This search aimed to find the biaxial strain in the (001) plane that brings the band gap of ZrHfTi2O8 (I-4) to 3.158 eV, within 0.006 eV. All runs used PBE in GPAW 26.7.0. Only the settings 0, +0.5, +1 and +1.5 % were available for the runs.

A first run was made at +1 % and gave 3.106 eV. Because the value was too low and one run gave no direction, we made a second run at +0.5 %. It came out at 3.139 eV. A straight line through the last two runs reached the target at about +0.21 %. The nearest available setting was 0 %, which gave 3.170 eV. We found no setting that hit 3.158 eV within the tolerance. The neighbouring settings 0 % and +0.5 % fell on either side of it, and the closer result came from 0 %, at 3.170 eV. A straight line through both results crossed the target near +0.19 %.